A search by formation energy among crystals of space group Pmm2 that contain silicon

Target: a formation energy of -0.4341 eV/atom, within 0.0200 eV/atom. Candidates: 13 crystals of space group Pmm2 that contain silicon. Method: PET-OMat-S in UPET 0.3.1, one calculation at a time.

Each candidate has a known mean nearest-neighbour distance from earlier work. The values are these:

```
candidate	mean nearest-neighbour distance (Å)
Si3GeC2	2.000
Ti3MoSi4	2.615
Hf2Ti3W3Si8	2.603
ZrTi2CoSi4	2.457
ZrHfSiGeS2	2.637
Hf4Ta3VSi8	2.617
NiPdSi2	2.384
Zr3Ti4NbSi8	2.636
CoNiIrRuSi8	2.366
HfTiMo2Si4	2.593
TiTaSi2	2.610
TaWSiC	2.318
Ti2VMoSi4	2.569
```

The choice rests on earlier results for crystals of space group Pmm2 that contain silicon. In these, the formation energy mostly falls as the mean nearest-neighbour distance rises.

For TaWSiC, the first candidate, the calculation gives -0.0437 eV/atom.

Too high. Next comes a crystal with a larger mean nearest-neighbour distance, Ti2VMoSi4 (2.569 Å). Result: -0.3862 eV/atom.

A straight line through the last two results puts the target at a mean nearest-neighbour distance of about 2.604 Å. Of the candidates left, Hf2Ti3W3Si8 comes nearest, at 2.603 Å. It gives -0.2923 eV/atom.

For Hf2Ti3W3Si8 the value went the wrong way. The rule of thumb failed here. The mean nearest-neighbour distance is not the only factor. The search continues. Since the result is too high, the next candidate has a larger mean nearest-neighbour distance. This is ZrHfSiGeS2, with 2.637 Å. Its result: -1.1429 eV/atom.

The result is below the target. So the next pick is Ti3MoSi4, with a smaller mean nearest-neighbour distance of 2.615 Å. It gives -0.4371 eV/atom.

The result is within the tolerance. The search ends with this crystal.